# ScAlN2 (R-3m): finding the biaxial strain in the (0001) plane that gives a wanted minimum direct gap

The aim here is to find the biaxial strain in the (0001) plane at which ScAlN2 (R-3m) has a minimum direct gap of 1.530 eV, to within 0.010 eV. The runs were done with PBEsol in FLEUR MaX-R8.1. Be aware that the structures were not relaxed with the same method. The relaxation was done earlier with LDA. Bear in mind that we can only look at -1, 0, +1 and +2 %, since those are the settings for which runs can be done here.

The search begins at 0 %, which gives 1.432 eV. The value is below the target. With only one point the direction is not yet known, so we tried +2 % next and got 1.611 eV. From the last two runs, a linear estimate places the target at about +1.1 %. At +1 %, the closest available setting, the result is 1.525 eV. The search is finished: the result lies within the tolerance, reached in three runs.